Using PET-OMat-S in UPET, we calculate the change in volume per atom of 10 bismuth-doped crystals one at a time until one reaches 4.37 %, within 0.10 %.

The distance to the site's neighbours of every candidate is already known from earlier calculations and is collected below.

| candidate | crystal structure | defect | mean distance to neighbours (Å) |
|---|---|---|---|
| RbOs2O6 | Fd-3m | Bi-doped, cell of 36 atoms | 2.260 |
| Cu2HgSiTe4 | I-42m | Bi-doped, cell of 40 atoms | 3.061 |
| Si4GeC | P3m1 | Bi-doped, −2% biaxial strain in the (0001) plane, cell of 24 atoms | 2.626 |
| HfSi2SnO8 | I-4m2 | Bi-doped, cell of 36 atoms | 2.075 |
| La3Si2 | P4/mbm | Bi-doped, cell of 30 atoms | 2.898 |
| NbSiC2 | P6_3mc | Bi-doped, cell of 32 atoms | 2.303 |
| Hg4TeSe3 | P3m1 | Bi-doped, cell of 32 atoms | 2.986 |
| Pd3Sn | Cu3Au type | Bi-doped, cell of 32 atoms | 2.901 |
| Pb4Se3S | R-3m | Bi-doped, cell of 32 atoms | 3.160 |
| Al2CdS4 | spinel | Bi-doped, cell of 28 atoms | 2.654 |

Earlier results give a useful pointer here: among bismuth-doped crystals, those with a larger distance to the site's neighbours tend, in most cases, to have a smaller change in volume per atom.

The first candidate is Bi-doped Al2CdS4, and its change in volume per atom comes out as 2.50 %.

Being below the target, this result leads us to Bi-doped HfSi2SnO8, which has a smaller distance to the site's neighbours of 2.075 Å. The calculation returns 4.31 %.

This crystal is therefore the one being looked for, and the search stops.